**Choice of the pressure for a wanted volume per atom in Sn3N4 (Fd-3m)**

For Sn3N4 (Fd-3m), a volume per atom of 12.762 Å³ is wanted, within 0.040 Å³. The pressure that gives it is found from PET-MAD-S 1.6+D3(BJ) calculations in UPET. No settings other than 0, 3, 6, 9 and 12 GPa can be used for the runs.

The first run is made at 0 GPa. It gives 13.056 Å³. The present value is too high. The side to search is set by a known relation: pressure lowers the volume per atom. Accordingly 6 GPa is used. It yields 12.680 Å³. The results at 0 GPa and 6 GPa lie on either side of the target. A run at 3 GPa, between the two, gives 12.860 Å³. The target of 12.762 Å³ is bracketed by 3 GPa and 6 GPa. These settings are neighbours, so nothing lies between them. Neither result is within the tolerance. 6 GPa gives the closest value, 12.680 Å³. The estimate from a straight line between the two is about 4.6 GPa.